## Finding the biaxial strain in the (10-10) plane at which BN (wurtzite) reaches a given minimum direct gap

I looked for the biaxial strain in the (10-10) plane at which the minimum direct gap of BN (wurtzite) comes to 9.953 eV, within 0.010 eV, using HSE06@PBE in GPAW. The structures used here were relaxed beforehand with PBEsol. Settings other than -3, -2, -1 and 0 % cannot be run.

Starting at 0 % gives 9.991 eV. With the first run at the limit of the range giving a value that was too high, every remaining setting lies on one side of it. Next in line was −1 %, which gave 9.960 eV. That is within the tolerance of the target, so the search ends here.